Target: a density of 3.456 g/cm³ (within 0.004 g/cm³) for BN (zinc blende). The strain along [001] under uniaxial stress is varied and each setting is calculated with PBEsol in Quantum ESPRESSO. The entries for this crystal cover 0, +1.2, +2.4 and +3.6 % and no other settings.

The first run, at 0 %, gives 3.511 g/cm³. So far the value is too high. It is known that stretching a crystal usually lowers its density. Accordingly +1.2 % is tried next and yields 3.485 g/cm³. A linear estimate through the last two points gives about +2.5 %, so the next run is at +2.4 %. It yields 3.458 g/cm³. This value is close enough to 3.456 g/cm³, so no further runs are needed. Total: three runs.